### A search among films that contain selenium for a given electron affinity

Which of 8 films that contain selenium reaches an electron affinity of 4.075 eV within 0.070 eV? We answer this by calculating each candidate in turn with PBE+D3(BJ) in CP2K.

The table below lists the mean nearest-neighbour distance of every candidate from earlier calculations.

```
candidate         crystal structure    film  mean nearest-neighbour distance (Å)
Ga2Se3(010)                      Cc   5.8 Å                                2.377
AlAgSeS(010)                     Cc  12.5 Å                                2.356
CdSe(10-10)                wurtzite   3.7 Å                                2.613
BiSb3Te4Se2(010)                 Cm   4.2 Å                                2.736
Rb2Se(111)             antifluorite   9.2 Å                                3.489
RbLuSe2(11-20)                 R-3m   6.2 Å                                2.897
LaBiSe2O(100)                P4/nmm   8.2 Å                                2.541
Hg2TeSe(110)                 Pmc2_1   7.8 Å                                2.683
```

Earlier results for films that contain selenium show that those with a larger mean nearest-neighbour distance mostly have a smaller electron affinity. This guides the choice of candidates.

1. RbLuSe2(11-20) comes first and gives 2.433 eV.
2. The value falls short, so we move to AlAgSeS(010), with a smaller mean nearest-neighbour distance of 2.356 Å. It returns 4.067 eV.

That matches the target of 4.075 eV, and the search stops after two runs.